## Which biaxial strain in the (0001) plane gives MgNiO2 (R-3m) the right in-plane stress

The question here is at which biaxial strain in the (0001) plane the in-plane stress of MgNiO2 (R-3m) reaches 7.83 GPa, within 0.80 GPa. We'll answer it with PBEsol calculations in VASP 6.6.1. We can only run it at -2.4, -1.2, +1.2 and +2.4 %, so those are the settings to pick from.

We start at -2.4 % and get -9.07 GPa. We know that more stretching needs more tensile stress. With the current value too low, the sensible next step is -1.2 %, and that gives -4.41 GPa. A straight line through the last two runs hits the target at about +2.0 %. The nearest setting we can use is +2.4 %, which gives 7.89 GPa. That's within the tolerance of the target, so we can stop here.

The table below lists every run described so far, in the order it was made.

| strain (%) | in-plane stress (GPa) |
|---|---|
| -2.4 | -9.07 |
| -1.2 | -4.41 |
| 2.4 | 7.89 |